The aim was to find the share of Te replaced by S that brings the Young's modulus of ZnHg2Te3 (Imm2) to 50.17 GPa, within 0.50 GPa. I calculated it with r2SCAN in the unnamed plane-wave code. My runs can be set up at 0, 33.3, 66.7 and 100 % and nowhere else.

The first run, at 100 %, gives 53.98 GPa.

The first run was at an extreme setting and gave a value that was too high. Only settings on one side of it remain, so I continued with 66.7 %, which gives 50.16 GPa. With this result the search is finished, after two runs in total.